### A search among crystals that contain rhenium for a given maximum zone-centre phonon frequency without LO shift

To find a crystal among 13 crystals that contain rhenium whose maximum zone-centre phonon frequency without LO shift equals 395.5 cm⁻¹ within 30.0 cm⁻¹, we calculated the maximum zone-centre phonon frequency without LO shift candidate by candidate using SevenNet-l3i5 in SevenNet.

The candidates and their mean nearest-neighbour distance, taken from earlier calculations, are summarised in the following table.

```
candidate    structure  mean nearest-neighbour distance (Å)
NaCuRe2O8          I-4                                 1.83
NbReB             Fmmm                                 2.40
LuRe2SiC          Cmcm                                 2.20
ZnAlRe2         P4/mmm                                 2.67
Sr2CdReO6        Fm-3m                                 2.16
Mn3In2Re3C2       P4mm                                 2.14
TaReAs3             Cm                                 2.54
ReW3O12           Pmm2                                 1.90
TaReSi2Pb2        C2/m                                 2.78
ZrReB4           P-6m2                                 2.00
LiReO4           Fd-3m                                 1.81
Sr2NiReO6        Fm-3m                                 2.12
Al2Re        CdI2 type                                 2.59
```

Earlier results for crystals that contain rhenium link a larger mean nearest-neighbour distance to a lower maximum zone-centre phonon frequency without LO shift in most cases, and this tendency served as a guide in choosing among them. We began with Mn3In2Re3C2, for which the calculation yields 962.1 cm⁻¹. As the value lies above the target, the search continued with TaReSi2Pb2, which has a larger mean nearest-neighbour distance of 2.78 Å and gives 310.9 cm⁻¹. A straight line through the last two results puts the target at a mean nearest-neighbour distance of about 2.70 Å. Of the candidates left, ZnAlRe2 comes nearest, with 2.67 Å. It gives 411.9 cm⁻¹. With agreement within the tolerance, this crystal is the one sought, found after three runs.